Calculations with LDA in Quantum ESPRESSO, made for one candidate at a time, are to find which of 13 crystals of space group Pmn2_1 has a formation energy of −1.5754 eV/atom, within 0.0600 eV/atom.

From earlier calculations, the volumes per atom of the candidates are as follows.

```
candidate  volume per atom (Å³)
Pt2SiGe                   15.20
Pb2SeS                    26.20
PdPtSi2                   14.44
ZrHfAs4                   18.12
Ni4SiGe3                  12.44
PtIrGe2                   15.37
YVAs4                     17.84
SiPbO4                    10.48
BaZrGe2                   22.89
GePbO4                    11.36
IrSbS                     18.66
InHO2                      9.51
NbVO4                     10.47
```

Earlier results for crystals of space group Pmn2_1 show that those with a larger volume per atom mostly have a higher formation energy. This relation guides the choice among the candidates. NbVO4 is taken first, with a result of −2.8512 eV/atom. The value falls short of the target, so the search moves to a larger volume per atom, taking IrSbS (18.66 Å³). Its result is −0.5496 eV/atom. The last two results, joined by a straight line, point to a volume per atom of about 15.01 Å³. The next candidate is Pt2SiGe, whose volume per atom of 15.20 Å³ comes closest, and it gives −0.6208 eV/atom. Too high a result calls for a smaller volume per atom. The choice falls on SiPbO4, whose volume per atom is 10.48 Å³, and it gives −1.9410 eV/atom. A linear estimate from the last two results places the target near a volume per atom of 11.79 Å³. The closest remaining candidate is GePbO4, at 11.36 Å³, which yields −1.5073 eV/atom. Taken together, the results and the rule that guided the search place the wanted crystal at a volume per atom between 10.48 Å³ and 11.36 Å³. None of the candidates not yet computed falls in this interval, so the search ends without a match. The closest result is that of GePbO4, at −1.5073 eV/atom.